## Tuning the volume per atom of AlIn6Sb2As5 (Cm) by strain along [010] under uniaxial stress

Target: a volume per atom of 29.173 Å³ for AlIn6Sb2As5 (Cm), within 0.010 Å³. Calculations with PBEsol in VASP 6.6.1 search over strain along [010] under uniaxial stress. Only the settings -1, -0.5, 0, +0.5 and +1 % are available for runs.

Run one: 0 %, with 29.109 Å³.

The current value is too low. As stretching a crystal usually gives it more volume, the search steps to +0.5 % and obtains 29.173 Å³. The result lies within tolerance, and the search is complete after two runs.